Finding the biaxial strain in the (001) plane that gives VW2 (Fmmm) a target in-plane stress

This page tracks a search for the biaxial strain in the (001) plane that brings the in-plane stress of VW2 (Fmmm) to 7.46 GPa within 0.80 GPa, with each run done in ABINIT at the PBEsol level. Because runs can only be done at -1.6, -0.8, +0.8 and +1.6 %, the question has to be settled at one of these settings.

Starting from −1.6 %, the result is −8.21 GPa. Our current value is too low. Physics points the way here: more stretching needs more tensile stress. Following that, we moved to +0.8 % and obtained 3.68 GPa. Fitting a straight line through the two most recent results gives about +1.56 %, and the nearest setting, +1.6 %, yields 7.02 GPa. This lies within the tolerance of the target, so the search ends here, after three runs.

The table below lists every run described above, in the order they were carried out.

| strain (%) | in-plane stress (GPa) |
|---|---|
| −1.6 | −8.21 |
| 0.8 | 3.68 |
| 1.6 | 7.02 |